### Finding the strain along [010] under uniaxial stress at which Nb2MoO8 (Cmm2) attains a chosen volume per atom

The aim here is to find at which strain along [010] under uniaxial stress the volume per atom of Nb2MoO8 (Cmm2) comes to 13.938 Å³, within 0.009 Å³. I answer this with r2SCAN calculations in VASP. Calculations can be carried out only at the following settings: -3.6, -2.4, -1.2 and 0 %.

I started the search at 0 %, which gave 14.002 Å³. Given that stretching a crystal usually gives it more volume, and that the value so far was too high, the appropriate next setting was -2.4 %. At this setting I found 13.873 Å³. From a linear estimate through the last two points, the target should lie at roughly -1.2 %. I chose -1.2 % as the nearest available setting, which gave 13.935 Å³. The result agrees with the target within the tolerance, and the search was complete after three runs.